Finding the pressure at which Y2ScAsN4 (Pmm2) reaches a target density

In this protocol the pressure is varied until the density of Y2ScAsN4 (Pmm2), calculated with PBE in VASP 6.6.1, matches 4.829 g/cm³ within 0.030 g/cm³. Within the present set of calculations, the setting can take only the values 0, 2, 4 and 8 GPa, and values in between are not accessible.

The first run, at 0 GPa, gives 4.704 g/cm³. As the current result is too low and pressure raises the density, the search continues on the side this indicates, with 2 GPa. That run gives 4.776 g/cm³. A linear estimate based on the two latest runs puts the target near 3.5 GPa. Running at 4 GPa, the nearest available setting, we obtain 4.844 g/cm³. Since this falls inside the tolerance, the search ends, after three runs in total.